In this example, the question is at which strain along [010] under uniaxial stress the transverse strain of ZrHfTe2Se2 (Pm) reaches 0.35 %, within 0.04 %. To answer it, we run calculations with PBE+D3(BJ) in VASP. For this question, the allowed settings are -2, -1, +1 and +2 %. A run at any other setting is not possible.

The first calculation, at +2 %, gives −0.38 %.

So far the value is too low. Since a crystal that is stretched in one direction usually shrinks across it, the next setting should lie on the side this points to, so we try +1 %. It gives −0.18 %.

From the last two runs, a linear estimate puts the target at roughly −1.6 %. We take −2 %, the nearest available setting, and obtain 0.37 %.

Since this lies within the tolerance, no further runs are needed.

The table below lists every run described above, in the order in which it was made.

```
strain (%)  transverse strain (%)
2                           −0.38
1                           −0.18
−2                           0.37
```